Objective: identify which of 8 crystals of two elements has a maximum zone-centre phonon frequency without LO shift of 843.09 cm⁻¹, within 40.00 cm⁻¹. The maximum zone-centre phonon frequency without LO shift is calculated with rVV10 in Quantum ESPRESSO, one candidate at a time. Known bulk moduli of the candidates, from earlier calculations, are as follows.

```
candidate  structure  bulk modulus (GPa)
AlN            P-6m2                  94
MoSe2       P6_3/mmc                  50
ZrN        rock salt                 242
MoS2        P6_3/mmc                  58
BN          P6_3/mmc                 135
BP          P6_3/mmc                  70
BN             P-6m2                 137
MoTe2       P6_3/mmc                  40
```

Within crystals of two elements, earlier results link a higher bulk modulus to a higher maximum zone-centre phonon frequency without LO shift in most cases. The selection relies on this.

Candidate 1: BN (P6_3/mmc). Result: 1327.71 cm⁻¹. Since the value exceeds the target, MoS2 is chosen next for its lower bulk modulus of 58 GPa. Result: 447.43 cm⁻¹. Joining the last two results by a straight line gives a bulk modulus of roughly 93 GPa for the target. The closest candidate left is AlN, with 94 GPa. It gives 835.43 cm⁻¹. The target of 843.09 cm⁻¹ is met by this crystal, and the search stops here.